This report covers a search for the biaxial strain in the (0001) plane that gives AlGa4As3N2 (R3m) a density of 5.253 g/cm³ within 0.010 g/cm³, based on PBEsol calculations in Quantum ESPRESSO. No settings other than -1, 0, +1 and +2 % can be run.

The initial calculation is made at +2 % and returns 5.103 g/cm³. Status: the value is too low. It is known that stretching a crystal usually lowers its density. Setting 0 % lies on the side this indicates, and its result is 5.257 g/cm³. The search ends here, since the result is close enough to the target. Total: two runs. Interpolation gives approximately +0.05 % for an exact value of 5.253 g/cm³.